This section follows a search through 16 crystals that contain bromine for a volume per atom of 33.515 Å³, with a tolerance of 0.800 Å³, where each candidate was calculated in turn with r2SCAN in GPAW.

The candidates are listed below together with their mean atomic mass, known in advance.

```
candidate     structure  mean atomic mass (u)
Cu2BrCl            P3m1                 60.61
Cs2SnBr5Cl         I4mm                 91.06
NaLiBr2          P4/mmm                 47.43
Cs4SnPb3Br12      Im-3m                111.54
Ag3SBr               R3                 87.11
LiBr           wurtzite                 43.42
ZnCd2Br4F2       I4/mmm                 71.98
Li4BrCl3          Pm-3m                 26.75
Cs2PdI2Br4       I4/mmm                105.07
RbCdBr3          P6_3mc                 87.52
CsBr2F           P4/mmm                 77.93
CsPbIBr2           Amm2                125.36
K2GeSnBr6            Pm                 74.90
Cu3AgBr4          P-43m                 77.27
Cs2PtBr6          Fm-3m                104.48
NaAgBr2            R-3m                 72.67
```

For crystals that contain bromine, previous results indicate that the volume per atom is mostly larger when the mean atomic mass is higher, and the search made use of this.

The first calculation, for Ag3SBr, gives a volume per atom of 22.452 Å³. To raise the value, the search moves to a higher mean atomic mass and takes CsPbIBr2 (125.36 u), which gives 44.698 Å³. A straight line through the last two results puts the target at a mean atomic mass of about 106.13 u. Of the candidates left, Cs2PdI2Br4 comes nearest, at 105.07 u, and it gives 36.799 Å³. The two most recent results, joined by a straight line, point to a mean atomic mass near 96.63 u, and Cs2SnBr5Cl, with 91.06 u the closest of those left, gives 36.011 Å³. To bring the value down, the search moves to a lower mean atomic mass and takes RbCdBr3 (87.52 u), which gives 33.843 Å³. This is the crystal that was sought, and the search ends here.